The task is to find the pressure at which TaSiSnC (P3m1) has a lattice parameter c of 22.733 Å, within 0.030 Å. The calculations are carried out with PBEsol in VASP 6.6.1. Calculations are possible at 0, 5, 10, 15 and 20 GPa, but not at any setting in between.

A first run at 0 GPa yields 23.054 Å.

Our value is too high. It is known that pressure usually shortens the lattice parameters, so the search continues with 10 GPa. This gives 22.750 Å. This result is close enough to the target, so no further runs are needed.